**Matching the Fermi velocity of TiSi (rock salt) to a goal through the biaxial strain in the (001) plane**

At what biaxial strain in the (001) plane does the Fermi velocity of TiSi (rock salt) come to 3.184 ×10⁵ m/s, within 0.004 ×10⁵ m/s? Calculations with PBE in Quantum ESPRESSO answer this. The available settings are limited to -1.5, -1, -0.5 and 0 %.

Our first try is at 0 %, which gives 3.234 ×10⁵ m/s. The first run already used a setting at one end of the range, and its result came out too high. That leaves only the settings on one side, so the next run uses -1 %, which gives 3.161 ×10⁵ m/s.

From a straight line through the previous two runs, the estimate is about -0.68 %. The next run is at -0.5 %, as near to it as we can get, giving 3.184 ×10⁵ m/s. This is close enough to the target, and no further runs are needed.